Goal for Mo4Te5S3 (Cm): find the share of S replaced by Se that gives a formation energy of -0.4010 eV/atom, to within 0.0050 eV/atom. Runs are done in Quantum ESPRESSO at the rev-vdW-DF2 level. We can set up runs at 0, 33.3, 66.7 and 100 % and at no other setting.

Starting at 100 %, the calculation gives -0.3707 eV/atom. With the first run at the end of the range and the result too high, the search can only go one way. 33.3 % comes next and gives -0.4431 eV/atom.

On a linear estimate the target lies at about 72 %. The closest setting that can be run is 66.7 %: -0.4027 eV/atom. That meets the target: 66.7 %, with -0.4027 eV/atom, after three runs.